Which of 11 crystals of space group P6_3/mmc has a formation energy of -0.3958 eV/atom, within 0.0900 eV/atom? The formation energy is calculated for one candidate at a time, with PBEsol in the unnamed code. Earlier calculations report the mean nearest-neighbour distance for all candidates. The values are collected in the following table.

```
candidate  mean nearest-neighbour distance (Å)
SrPdP                                   2.6554
TaCo2                                   2.4721
LaAgO2                                  2.1155
AlInO3                                  1.9397
Fe2Ge                                   2.3788
TiN                                     2.0061
LiGePb                                  2.9419
LaCuSn                                  2.8487
Zn2Ag                                   2.5943
Ti2Ga                                   2.6202
BaNiS3                                  2.4588
```

For crystals of space group P6_3/mmc, earlier results link the mean nearest-neighbour distance and the formation energy. A larger mean nearest-neighbour distance mostly means a higher formation energy. The choice of candidates follows this rule.

We start with BaNiS3, which gives -1.0021 eV/atom. This is too low, so the next candidate has a larger mean nearest-neighbour distance: Ti2Ga, with 2.6202 Å. It gives -0.4472 eV/atom. This is the crystal we were looking for. No more candidates are needed.